Search among crystals of space group I4/mmm that contain nitrogen for a wanted density of states near the Fermi level

The task was to find which of 12 crystals of space group I4/mmm that contain nitrogen had a density of states near the Fermi level of 0.52 states/eV per atom, within 0.01 states/eV per atom. The density of states near the Fermi level was calculated with PBEsol in CP2K 2026.2 for one candidate at a time.

For each candidate, the mean nearest-neighbour distance was available from previous calculations. These values are listed here.

| candidate | mean nearest-neighbour distance (Å) |
|---|---|
| TiTa2N3 | 2.123 |
| HfNb2N3 | 2.172 |
| ZrHf2CN2 | 2.261 |
| Ti2WN3 | 2.097 |
| ZrW2N3 | 2.129 |
| TiNb2N3 | 2.131 |
| Ti2MoN3 | 2.103 |
| ZrHf4N5 | 2.241 |
| W2MoN3 | 2.118 |
| Hf2TiN2O | 2.176 |
| TiV2N3 | 2.018 |
| ZrMo2CN2 | 2.133 |

Earlier results for crystals of space group I4/mmm that contain nitrogen showed that those with a larger mean nearest-neighbour distance mostly had a lower density of states near the Fermi level, and this guided the choice of candidates.

1. The search began with ZrHf2CN2. Its density of states near the Fermi level was calculated as 0.23 states/eV per atom.
2. Because the last result was too low, W2MoN3, with a smaller mean nearest-neighbour distance of 2.118 Å, was calculated next and gave 0.31 states/eV per atom.
3. The result was below the target, and we moved to a smaller mean nearest-neighbour distance with TiV2N3 (2.018 Å), which gave 0.70 states/eV per atom.
4. That was too high, so a crystal with a larger mean nearest-neighbour distance came next: Ti2MoN3, whose mean nearest-neighbour distance was 2.103 Å. It gave 0.52 states/eV per atom.

That result matched 0.52 states/eV per atom within the tolerance, so the search stopped after four runs.